Which of 10 crystals of three elements has a phonon-limited resistivity at 300 K of 15 μΩ cm, within 2 μΩ cm? We calculated the phonon-limited resistivity at 300 K one candidate at a time with PBEsol in the unnamed code. For each candidate the Drude plasma energy is already known from earlier calculations:

```
candidate  structure  Drude plasma energy (eV)
Ti3Cu2Mo       P-3m1                      3.80
Al4CuW        I4/mmm                      4.41
Al3RhRu2      P4/mmm                      6.30
AlCuPt2       I4/mmm                      6.81
Hf3CN2         P-3m1                      7.63
Al4CuMo       I4/mmm                      4.28
Zr3CN2         P-3m1                      7.21
Ti3MoSi2       P-3m1                      3.39
Sr3InO         Pm-3m                      2.86
Ti3CN2         P-3m1                      6.61
```

In earlier results for crystals of three elements, the phonon-limited resistivity at 300 K was mostly lower where the Drude plasma energy was higher. The search uses this as a guide.

We started with Sr3InO, which gives 100 μΩ cm. Too high, so a higher Drude plasma energy was needed next. Hf3CN2, with a Drude plasma energy of 7.63 eV, yields 12 μΩ cm. The last two results, taken on a straight line, call for a Drude plasma energy near 7.47 eV, and the best match remaining, Zr3CN2 with 7.21 eV, gives 14 μΩ cm. That is close enough to the target, 15 μΩ cm, and the search ends with this crystal after three runs.